My goal was a density of 8.523 g/cm³ for MoGe2 (I4/mmm), within 0.010 g/cm³, by adjusting the biaxial strain in the (001) plane. I did the calculations in CP2K 2026.2 at the PBEsol level. Any run I do has to be at one of -1, -0.5, 0, +0.5 and +1 %, as no other settings are possible.

At 0 %, the first result was 8.652 g/cm³. The value so far was too high. Since stretching a crystal usually lowers its density, I knew which side to go to, and the next run at +0.5 % gave 8.586 g/cm³. From a linear estimate based on the last two results, the target should lie near +0.98 %. I ran the closest available setting, +1 %, and got 8.520 g/cm³. This meets the target of 8.523 g/cm³ within the tolerance, and I ended the search after three runs.